## The biaxial strain in the (001) plane needed for a set density of NiSe (rock salt)

Which biaxial strain in the (001) plane brings the density of NiSe (rock salt) to 7.64 g/cm³ within 0.01 g/cm³? PBEsol runs in GPAW 26.7.0 decide it. Only 0, +0.5, +1 and +1.5 % are available as settings.

At 0 % the result is 7.76 g/cm³. Stretching a crystal usually lowers its density. With the value too high, this points to +0.5 %, which gives 7.70 g/cm³. The last two points, joined by a straight line, give about +1.00 %. Closest available is +1 %, giving 7.65 g/cm³. The target of 7.64 g/cm³ is met within tolerance, so the search stops here.